ScInN2 (R-3m): matching a target mean nearest-neighbour distance by adjusting the biaxial strain in the (0001) plane

This search asks which biaxial strain in the (0001) plane gives ScInN2 (R-3m) a mean nearest-neighbour distance of 2.2894 Å, within 0.0030 Å. The calculations are done with PET-OMAD-S in UPET. Runs can be done at -2.4, -1.2, 0, +1.2 and +2.4 %, but not at any setting in between or beyond.

A first calculation at 0 % yields 2.2603 Å.

Physics helps here: stretching a crystal usually moves its atoms apart. As the current value is too low, we move to +2.4 %. The result is 2.2894 Å.

That meets the target of 2.2894 Å. The search is complete after two runs.